## YScTa2O8 (P2): the biaxial strain in the (001) plane that gives a chosen strain normal to the plane

At which biaxial strain in the (001) plane does the strain normal to the plane of YScTa2O8 (P2) come to 0.732 %? The tolerance is 0.100 %. Runs are done with PBEsol in VASP 6.6.1. Calculations can be done for -1.6, -0.8, +0.8 and +1.6 % and for no other settings.

First setting +1.6 %. The value comes out as −1.204 %. Current value: too low. Since a crystal that is stretched in a plane usually gets thinner across it, the search moves toward +0.8 %. The run at +0.8 % gives −0.587 %. Drawing a straight line through the two latest runs points to about −0.91 %. So the next run is at −0.8 %, which gives 0.541 %. The value moved toward the target but did not reach it. −1.6 %, further on, gives 1.039 %. The search ends without a match. Settings −1.6 % and −0.8 % bracket the target of 0.732 %. Neither is close enough. −0.8 % comes closest, with 0.541 %. Interpolating between the two gives about −1.11 %.